Search among crystals of space group I4/mmm that contain tin for a specified Young's modulus

Among 10 crystals of space group I4/mmm that contain tin, one is sought whose Young's modulus equals 44.9 GPa to within 2.0 GPa. Calculations with PET-OMAD-S in UPET are made for a single candidate at a time.

The formation energy of each candidate is known from earlier calculations and is listed below.

| candidate | formation energy (eV/atom) |
|---|---|
| In2CuSn2 | 0.05 |
| V2Sn | -0.08 |
| CuAgSn | 0.02 |
| Cd2SnS3 | -0.51 |
| Sn2Pb2SeS3 | -0.50 |
| Au2Sn | -0.10 |
| SnPb4Se5 | -0.51 |
| In2AgSn2 | 0.00 |
| In2AuSn2 | -0.05 |
| Cd2SnSe3 | -0.46 |

Previous results show a tendency, within crystals of space group I4/mmm that contain tin, for a higher formation energy to go with a lower Young's modulus. This informs the order in which candidates are examined.

SnPb4Se5 is taken first, and its Young's modulus is 56.7 GPa.

Since the result is above the target, Cd2SnSe3 is chosen next for its higher formation energy of -0.46 eV/atom. Its result is 70.4 GPa.

Cd2SnSe3 does not follow the expected trend: its result is further from the target. The formation energy alone is therefore not a reliable guide, and the search carries on. Since the result is above the target, Au2Sn is chosen next for its higher formation energy of -0.10 eV/atom. Its result is 46.1 GPa.

This is the crystal that was sought, and the search ends here.